Calculations with PET-OMat-S in UPET 0.3.1 are used to identify which of 11 crystals of space group Fd-3m has a mean nearest-neighbour distance of 2.65 Å, to within 0.02 Å. They are done one candidate at a time. The candidates and their known mean atomic mass are as follows.

| candidate | mean atomic mass (u) |
|---|---|
| RbOs2O6 | 62 |
| Co | 59 |
| RbAlO2 | 36 |
| Sn3N4 | 59 |
| Zn3O4 | 37 |
| KAlO2 | 25 |
| Dy2Hf2O7 | 72 |
| Rh3O4 | 53 |
| CoPd | 83 |
| HfS2 | 81 |
| NaBiSe2 | 97 |

For crystals of space group Fd-3m, earlier results indicate that a higher mean atomic mass mostly goes with a larger mean nearest-neighbour distance, and the choice of candidates is guided by this.

Starting with NaBiSe2, the mean nearest-neighbour distance is found to be 3.00 Å. The result exceeds the target. The next candidate therefore has a lower mean atomic mass: Dy2Hf2O7 (72 u), which gives 2.13 Å. A straight line through the last two results puts the target at a mean atomic mass of about 87 u. Of the remaining candidates, CoPd comes nearest (83 u), and it gives 2.66 Å. The result falls within the tolerance, and the search among the crystals stops here after three runs.